We look for a crystal with a formation energy of -1.063 eV/atom, within 0.100 eV/atom, among 12 crystals of four elements. Candidates are calculated one at a time with r2SCAN, using VASP 6.6.1. From earlier calculations, the mean nearest-neighbour distance is already known for each candidate. The values are as follows.

```
candidate,mean nearest-neighbour distance (Å)
Nb2AlCN2 (I4mm),2.10
Ti2NbVO8 (Cmm2),1.95
TaNb3AsP3 (Cm),2.54
Ba2ZrRuO6 (P4/mmm),2.20
Ga2In2SbAs3 (Pmm2),2.55
Sc2TaNbO8 (Immm),2.00
Y2TaN3O (Immm),2.06
ScAu2BiO4 (P-3m1),2.09
AlGa5In2As8 (Cm),2.47
BiSb3Te4Se2 (Imm2),3.00
KNa2BN2 (I4/mmm),1.98
Nb12Al2GaSn (Fm-3),2.64
```

Since earlier results for crystals of four elements mostly pair a larger mean nearest-neighbour distance with a higher formation energy, the mean nearest-neighbour distance of each candidate serves as a guide to its formation energy.

First, ScAu2BiO4 is calculated, giving -1.540 eV/atom. The result is below the target. We therefore move to a crystal with a larger mean nearest-neighbour distance, namely Nb2AlCN2 (2.10 Å), which gives -0.998 eV/atom. This is the crystal the search was looking for.